## Screening of crystals of three elements for a target volume per atom

The task is to identify which of 13 crystals of three elements has a volume per atom of 29.665 Å³ within 0.800 Å³. Candidates are calculated one after another with vdW-DF3-opt2, using Quantum ESPRESSO 7.5.

For all candidates, the mean atomic mass is available beforehand. The values are listed below.

```
candidate	structure	mean atomic mass (u)
AlGeTe3	P-31m	96.48
ZrTiSe4	P2/m	75.83
SiPb2O4	I4/mmm	72.35
Si5GeN8	I-4	23.22
HgCdSe2	P-4m2	117.74
Ti3Ru2W	P4/mmm	88.26
AlSbO3	R3m	39.35
Ti3Cu2Mo	P4/mmm	61.11
InNiSb	half-Heusler	98.42
Y3MgO	Pm-3m	61.40
Ta3MoSi2	Fmm2	115.83
Al4PN3	Pm-3m	22.62
KNbO3	cubic perovskite	36.00
```

The choice of the next candidate was guided by earlier results for crystals of three elements, according to which the volume per atom mostly rises with the mean atomic mass.

1. A first calculation is performed for Si5GeN8 and yields a volume per atom of 9.992 Å³.
2. Since the value is too low, the search moves to a higher mean atomic mass. For Ta3MoSi2, with 115.83 u, 15.621 Å³ is obtained.
3. A crystal with a higher mean atomic mass is required because the result lies below the target. HgCdSe2, with a mean atomic mass of 117.74 u, is calculated next and gives 29.469 Å³.

As this value lies within the tolerance of the target, the search among the crystals was concluded with this candidate.